CoSn (P6/mmm): adjusting share of Co replaced by Ir to reach a target Debye temperature

Target: a Debye temperature of 315.6 K for CoSn (P6/mmm), with a tolerance of 4.0 K. The setting to vary is the share of Co replaced by Ir, and the calculations use r2SCAN in the unnamed plane-wave code. We can only run the calculations at 0, 33.3, 66.7 and 100 %.

At 66.7 %, the first result is 331.7 K. Too high so far. To learn which way to move, we add a run at 100 %, which gives 315.4 K. That result is close enough to the target of 315.6 K, and we stop after two runs. Interpolation between the runs puts the exact value of 315.6 K at roughly 99.6 %.